The aim is to determine the biaxial strain in its plane at which the minimum direct gap of Hf2Pt2Se3S5 (single layer) reaches 1.389 eV to within 0.010 eV. The question is addressed through calculations with PBEsol in VASP. Runs were possible at 0, +0.75, +1.5 and +3 % only, and the discussion below is confined to these settings.

A first run is made at 0 %, yielding 1.104 eV. An extreme setting was chosen for the first run, and the result falls short of the target. Consequently the search is confined to one side of the range. The next run, at +1.5 %, returns 1.268 eV. The straight line defined by the last two results crosses the target at roughly +2.61 %. The run at +3 %, the nearest setting, gives 1.388 eV. With this result, the target of 1.389 eV is met within the tolerance, and the search concludes after three runs.